**Search for a target density of states near the Fermi level among films with (001) faces that contain silicon**

Calculations with PBEsol in CP2K are used to find which of 9 films with (001) faces that contain silicon has a density of states near the Fermi level of 0.86 states/eV per atom to within 0.02 states/eV per atom, treating one candidate at a time. Values of the mean nearest-neighbour distance from earlier calculations are available for all candidates and are collected below.

```
candidate      crystal structure                    film  mean nearest-neighbour distance (Å)
TiIrSi2(001)              P2_1/m                   6.0 Å                               2.3898
TiAlSi(001)                    –  7 Å, Al at the surface                               2.5420
TiTaSi(001)                    –  7 Å, Ta at the surface                               2.5816
RhSi(001)                 P2_1/c                  10.2 Å                               2.4062
TiMoSi(001)                    –  7 Å, Mo at the surface                               2.5563
PtSi(001)                   Pnma                  11.8 Å                               2.4142
TaSi2(001)                  Fddd                   6.5 Å                               2.5934
Ir3SiGe2(001)                  –  9 Å, Si at the surface                               2.4235
TiSi2(001)                     –  7 Å, Si at the surface                               2.4609
```

The choice of the next candidate is guided by earlier results for films with (001) faces that contain silicon, in which a larger mean nearest-neighbour distance is mostly accompanied by a higher density of states near the Fermi level. The first crystal taken up is RhSi(001), and its density of states near the Fermi level is found to be 0.31 states/eV per atom. To bring the result up, a candidate with a larger mean nearest-neighbour distance is needed. The next calculation is for TiMoSi(001), with a mean nearest-neighbour distance of 2.5563 Å, and gives 0.73 states/eV per atom. Because the result lies below the target, the choice falls on a crystal with a larger mean nearest-neighbour distance, namely TaSi2(001) (2.5934 Å). The calculated value is 0.85 states/eV per atom. This satisfies the tolerance, so the crystal is the one sought. The search required three runs in total.